At what pressure does the mean nearest-neighbour distance of YPbPI2 (P-6m2) come to 2.9487 Å, within 0.0050 Å? Calculations with PBE+D3(BJ) in the unnamed plane-wave code provide the answer. Only a fixed set of settings could be run, namely 0, 2, 4 and 6 GPa.

The first run, at 6 GPa, gave 2.9227 Å.

The last result was too low, and because pressure usually brings the atoms closer together, the following run used 2 GPa. It returned 2.9811 Å.

According to a linear estimate, the target lies at about 4.2 GPa. The run at 4 GPa, as close to this as the settings allow, gave 2.9486 Å.

The result meets the target of 2.9487 Å within the tolerance, which ended the search after three runs.